# The biaxial strain in the (001) plane required for a target density of NiPt3Si2Ge2 (Pm)

Calculations with PBE in GPAW are used to find the biaxial strain in the (001) plane that brings the density of NiPt3Si2Ge2 (Pm) to 11.143 g/cm³, within 0.030 g/cm³. Calculations are available only at the following settings: -2.4, -1.2, 0, +1.2 and +2.4 %.

The first run, at 0 %, gives 11.421 g/cm³. Because stretching a crystal usually lowers its density and the value so far is too high, +2.4 % is the setting to try next. It gives 11.160 g/cm³. With this value inside the tolerance, the search is complete after two runs.